## Selecting one of the films that contain selenium by its ionisation energy

The question was which of 10 films that contain selenium had an ionisation energy of 5.627 eV, within 0.060 eV. The ionisation energy was calculated with PW91 in GPAW, one candidate at a time. Relaxation of the crystal structures had been carried out earlier, with PBEsol. The band gap of each candidate was known from earlier calculations and is listed in the following table.

```
candidate         crystal structure                     film  band gap (eV)
ZnCdSe2(11-20)                 P3m1                    8.3 Å           1.79
Te3Se2O10(001)                    –   9 Å, Se at the surface           2.38
Hf3Se2O4(101)                     –   9 Å, Se at the surface           1.39
Zn2TeSe(11-20)                 P3m1                    6.2 Å           2.22
Bi2SeO2(101)                 I4/mmm                   11.1 Å           1.34
PbSe(001)                 rock salt                   15.3 Å           0.61
Be3Te2Se(110)                     –  12 Å, Se at the surface           1.67
Zn2SeS(11-20)                   R3m                    7.8 Å           2.21
ZnCdHgSe3(11-20)               P3m1                    8.4 Å           1.19
Pb2SeS(110)                  P4/mmm                    6.0 Å           1.30
```

For films that contain selenium, earlier work had found that the ionisation energy tended to be higher when the band gap was larger. This served as a guide in choosing candidates.

The search began with Hf3Se2O4(101), which gave 5.861 eV.

Too high a value led to ZnCdHgSe3(11-20), whose band gap of 1.19 eV was smaller. The calculation gave 5.613 eV.

The crystal examined last was accordingly the one being looked for.